Finding the strain along [010] under uniaxial stress that gives GdY3Cu2O8 (Amm2) a chosen volume per atom

At which strain along [010] under uniaxial stress does the volume per atom of GdY3Cu2O8 (Amm2) come to 12.250 Å³, within 0.020 Å³? We determine this with r2SCAN in the unnamed code. Calculations are possible at -2, -1, 0, +1 and +2 % and at no intermediate or further settings.

At +1 %, the first run yields 12.479 Å³. So far the result is too high, and stretching a crystal usually gives it more volume. The search therefore continues with 0 % and obtains 12.401 Å³. A linear estimate from the last two runs places the target near -1.9 %. We run at -2 %, the closest setting available, and obtain 12.251 Å³. The result meets the target within the tolerance, and the search stops after three runs.